**Search over pressure for a prescribed lattice parameter a of AlP (zinc blende)**

The question is at which pressure the lattice parameter a of AlP (zinc blende) equals 5.4527 Å, to within 0.0080 Å. It is answered by PBEsol calculations carried out in Quantum ESPRESSO. Runs are available only at the following settings: 0, 2, 4, 6 and 8 GPa.

At 0 GPa, the calculated value is 5.4675 Å. The current result is too high. It is known that pressure usually shortens the lattice parameters. Accordingly, 4 GPa is chosen next. Result: 5.3911 Å. Bracket: 0 GPa to 4 GPa. Next setting: 2 GPa. Result: 5.4275 Å. Since the target of 5.4527 Å lies between the results for the adjacent settings 0 GPa and 2 GPa, and neither is within the tolerance, the search stops here. Best result: 0 GPa, with 5.4675 Å. The straight line joining both results crosses the target at roughly 0.7 GPa.